The aim was to find, among 13 crystals of space group P-4m2 that contain oxygen, one whose density is 1.87 g/cm³ to within 0.30 g/cm³, calculating candidates one after another with SevenNet-0 in SevenNet. Below, each candidate is shown with its known mean atomic mass.

| candidate | mean atomic mass (u) |
|---|---|
| ZrHf3O8 | 62.89 |
| In2O3 | 55.53 |
| ZrSi3O8 | 25.29 |
| MgZnCd2O4 | 47.31 |
| MgCdO2 | 42.18 |
| TaAsO4 | 53.31 |
| SiGe3O8 | 31.16 |
| HfTaO4 | 70.57 |
| HfTiO4 | 48.39 |
| Zr2Hf2SiGe3O16 | 43.39 |
| Si2SnCO8 | 26.24 |
| HfSi3O8 | 32.56 |
| MgZnO2 | 30.42 |

For crystals of space group P-4m2 that contain oxygen, earlier results show a higher density mostly where the mean atomic mass is higher, so this trend guides the search.

We started with SiGe3O8, which gives 2.57 g/cm³.

This is too high, so we turned to a crystal with a lower mean atomic mass: Si2SnCO8, whose mean atomic mass is 26.24 u, gives 2.49 g/cm³.

The value is above the target, and the next candidate therefore has a lower mean atomic mass. For ZrSi3O8, with 25.29 u, the result is 2.06 g/cm³.

The target, 1.87 g/cm³, is thus matched within the tolerance, and the search ends with this crystal after three runs.